### Determination of the biaxial strain in the (010) plane that yields a prescribed maximum atomic spin moment in HfTiNb2O8 (Cmm2)

At which biaxial strain in the (010) plane does the maximum atomic spin moment of HfTiNb2O8 (Cmm2) come to 0.381 μB, within 0.010 μB? This is determined below with PBEsol in Quantum ESPRESSO. The settings considered here are restricted to 0, +1.5, +3 and +4.5 %.

At +1.5 %, a value of 0.461 μB is obtained.
The value is too high. To determine which way the setting should be changed, a further run is performed at +4.5 %, which gives 0.597 μB.
A straight line through the last two runs reaches the target at about -0.3 %. The nearest available setting, 0 %, gives 0.379 μB.
The result is therefore sufficiently close to the target of 0.381 μB, and no further runs were needed.

The calculations are summarised below in the order of their execution.

<table>
<tr><th>strain (%)</th><th>max. spin moment of an atom (μB)</th></tr>
<tr><td>1.5</td><td>0.461</td></tr>
<tr><td>4.5</td><td>0.597</td></tr>
<tr><td>0</td><td>0.379</td></tr>
</table>